**A screen of point defects in crystals that contain copper for a target substitution energy**

Among 10 point defects in crystals that contain copper, we look for one with a substitution energy of 4.29 eV, within 0.10 eV, calculating the substitution energy with PBE in VASP 6.6.1 for one candidate at a time. Earlier calculations give the change in volume per atom for every candidate, as summarised in the following table.

| candidate | crystal structure | defect | change in volume (%) |
|---|---|---|---|
| InCuO2 | R-3m | Cd-doped, cell of 28 atoms | 2.293 |
| CuAuSnBi | P3m1 | Sb-doped, cell of 36 atoms | 0.043 |
| CuAgS | Cmcm | Co-doped, +1.5% biaxial strain in the (001) plane, cell of 24 atoms | 0.322 |
| Al3NiCu | P3m1 | Cd-doped, cell of 30 atoms | 1.409 |
| NbCu3Se4 | P-43m | Te-doped, cell of 32 atoms | 0.866 |
| InCuTe2 | I-42d | Zn-doped, cell of 32 atoms | -1.771 |
| Hf2CuSb3 | P-4m2 | Pt-doped, cell of 24 atoms | 0.424 |
| Al3CuPt | P-3m1 | Pb-doped, cell of 30 atoms | 2.820 |
| MgCu4Sn | F-43m | Li-doped, cell of 24 atoms | -0.662 |
| AlCuSn2O6 | R3 | Cd-doped, cell of 40 atoms | 3.422 |

We are guided by earlier results for point defects in crystals that contain copper, in which a larger change in volume per atom mostly came with a higher substitution energy.

1. For Pb-doped Al3CuPt, the first candidate, we obtain 2.63 eV.
2. To bring the result up, we pick a crystal with a larger change in volume per atom, namely Cd-doped AlCuSn2O6 (3.422 %), and obtain 4.30 eV.

The result falls within the tolerance, so this is the crystal the search was after.